### What shear strain between [001] and [110] gives Bi2SeO2 (I4/mmm) the minimum optical phonon frequency we want?

We want the shear strain between [001] and [110] at which Bi2SeO2 (I4/mmm) has a minimum optical phonon frequency of 16.9 cm⁻¹, to within 0.4 cm⁻¹, and we find it with r2SCAN calculations in the unnamed plane-wave code. The possible settings are 0, +1.5, +3 and +4.5 %. Runs at other values are not an option.

The search opens at 0 %, with a result of 15.8 cm⁻¹.
The opening run sat at one end of the range of settings, and its value was too low. With only one direction left to explore, we move to +3 %, which produces 20.4 cm⁻¹.
The target lies between the results at 0 % and +3 %, so the next run is at +1.5 %, in between. It gives 17.1 cm⁻¹.
This meets the target of 16.9 cm⁻¹ within the tolerance, so no further runs are needed. In all, the search took three runs.